Which of 13 crystals that contain platinum has a transverse speed of sound of 1.805 km/s, within 0.040 km/s? The transverse speed of sound is calculated for one candidate at a time with r2SCAN in the unnamed plane-wave code.

For each candidate, the volume per atom has already been calculated. These values are as follows.

| candidate | structure | volume per atom (Å³) |
|---|---|---|
| Al2NiPt5 | I4/mmm | 14.212 |
| Pd3PtSe8 | R-3 | 20.178 |
| YSc3Pt4Bi4 | P-43m | 23.356 |
| In2Pt | I4/mcm | 20.490 |
| Al2CuPt | P3m1 | 14.437 |
| Al5Co4Pt | P4/mmm | 11.895 |
| Al3NiPtRh | P4mm | 13.135 |
| CoPtBr6 | R-3 | 25.247 |
| NaPt2 | cubic Laves | 17.629 |
| Ta8Ni3Pt | P422 | 15.987 |
| GaAgPtRu | F-43m | 14.903 |
| AgPt2Ru | P3m1 | 15.325 |
| LaPtBi | half-Heusler | 27.835 |

Previous calculations on crystals that contain platinum show that a lower transverse speed of sound is mostly found together with a larger volume per atom. The next candidate is chosen with this in mind.

Ta8Ni3Pt is calculated first. Its transverse speed of sound is 2.563 km/s. Since the value exceeds the target, the next candidate has a larger volume per atom. This is YSc3Pt4Bi4 (23.356 Å³), which yields 2.085 km/s. A straight line through the last two results puts the target at a volume per atom of about 27.673 Å³. Of the remaining candidates, LaPtBi comes closest (27.835 Å³), and it gives 1.795 km/s. This crystal therefore meets the requirement, and the search concludes after three runs.